The aim is to find, among 14 crystals of three elements, a crystal whose bulk modulus is 62.46 GPa to within 5.00 GPa. The bulk modulus was computed with MACE-MPA-0 in MACE, one candidate at a time.

Earlier calculations give the volume per atom of every candidate. These values are collected in the table below.

| candidate | volume per atom (Å³) |
|---|---|
| Ru4Si3C (R3) | 12.7 |
| NiPdSi2 (P2_1/m) | 13.4 |
| V2Cd2O7 (C2/m) | 15.0 |
| LiInS2 (P3m1) | 23.7 |
| SrEu3O4 (Pm-3m) | 16.8 |
| Cr4BC (I422) | 8.9 |
| Sc5GaN6 (P-6m2) | 13.1 |
| ZrCoO3 (R-3) | 12.1 |
| LuY2N3 (P-3m1) | 14.4 |
| ZrAlN (P31m) | 13.4 |
| TaSbO5 (Amm2) | 14.2 |
| MgCd3S4 (P3m1) | 25.5 |
| Lu3MgO (Pm-3m) | 21.5 |
| NiPtGe (Amm2) | 14.1 |

For crystals of three elements, earlier results indicate that the bulk modulus is mostly lower where the volume per atom is larger. The choice of candidates follows this trend.

For the first candidate, ZrCoO3, the calculation yields a bulk modulus of 157.43 GPa. Too high a value calls for a larger volume per atom. The next candidate is SrEu3O4, at 16.8 Å³, and it gives 88.00 GPa. Since the result is too high, we moved to a larger volume per atom and calculated Lu3MgO (21.5 Å³), obtaining 80.78 GPa. The value lies above the target. A crystal with a larger volume per atom is therefore next: LiInS2, whose volume per atom is 23.7 Å³. It gives 34.27 GPa. After four runs, the search was stopped without a match. Read together with the selection rule, the computed values point to a volume per atom between 21.5 Å³ and 23.7 Å³, but none of the remaining candidates lies in that range. Of all results, that of Lu3MgO came closest, at 80.78 GPa.